### Target density for Co3NiRuSi10 (Imm2): scan of biaxial strain in the (001) plane

Calculations with r2SCAN in VASP determine the biaxial strain in the (001) plane that brings the density of Co3NiRuSi10 (Imm2) to 5.19 g/cm³ within 0.01 g/cm³. Of all settings, only 0, +1, +2 and +3 % can be used for runs.

The first run, at +2 %, gives 5.15 g/cm³.

It is known that stretching a crystal usually lowers its density. With the value too low, this favours 0 %, which gives 5.24 g/cm³.

A straight line through the last two results points to about +1.1 %. The nearest setting, +1 %, gives 5.19 g/cm³.

The search is complete after three runs, as this result lies within tolerance.